Among 11 crystals of space group Cmmm, a crystal with a density of states near the Fermi level of 0.292 states/eV per atom is sought, within a tolerance of 0.030 states/eV per atom. Each candidate is calculated in turn, with rev-vdW-DF2 in CP2K. Structural relaxation was carried out separately, with r2SCAN, before the present calculations. The mean atomic mass of each candidate, known beforehand, is given in the table below.

| candidate | mean atomic mass (u) |
|---|---|
| Y3TiN4 | 46.33 |
| W5Mo | 169.19 |
| GaIn3Se4 | 91.26 |
| Cu5Pt | 85.47 |
| TiW | 115.85 |
| TiTaAl6 | 48.84 |
| ZrRu3N4 | 56.31 |
| NbW5 | 168.68 |
| Y3ZrN4 | 51.75 |
| TaW5 | 183.36 |
| Y3HfN4 | 62.65 |

Previous results for crystals of space group Cmmm point to a common tendency, namely that a higher mean atomic mass mostly accompanies a higher density of states near the Fermi level. This informs the choice.

First, W5Mo was calculated, giving 0.507 states/eV per atom.

The result exceeds the target. The next candidate is therefore TiW, whose mean atomic mass is lower at 115.85 u. Its result was 1.395 states/eV per atom.

For TiW, the result moved in the wrong direction. This shows that the mean atomic mass is not all that matters. The search continues with the remaining candidates. As the value is too high, the search moved to a lower mean atomic mass, choosing Y3TiN4 (46.33 u). The calculation gave 0.203 states/eV per atom.

A linear estimate from the last two results placed the target at a mean atomic mass of about 51.52 u. The nearest candidate left was Y3ZrN4 (51.75 u), which gave 0.147 states/eV per atom.

The rule of thumb did not hold for Y3ZrN4, whose result lies further from the target. The mean atomic mass alone is not decisive, so the search proceeds. As the value is too low, the search moved to a higher mean atomic mass, choosing Cu5Pt (85.47 u). The calculation gave 0.319 states/eV per atom.

Cu5Pt gives 0.319 states/eV per atom, which satisfies the target of 0.292 states/eV per atom. This concludes the search, which required five runs.